**Bulk modulus of ScSb (rock salt) as a function of share of Sb replaced by As, and where it meets the target**

At what share of Sb replaced by As does the bulk modulus of ScSb (rock salt) come to 92.94 GPa, within 1.00 GPa? The runs below, done with PBEsol in VASP, answer this. Keep in mind that we can run it at 0, 25, 50, 75 and 100 %, and at no other setting.

At 25 %, the first calculation gave 75.44 GPa. That is too low, and from one run alone it isn't clear which way to go, so the second run was at 75 %. It gave 85.24 GPa.

The result moved towards the target but didn't reach it, so I went on to 100 %, which gave 92.67 GPa. With 92.67 GPa at 100 %, the target is met. In all, this took three runs.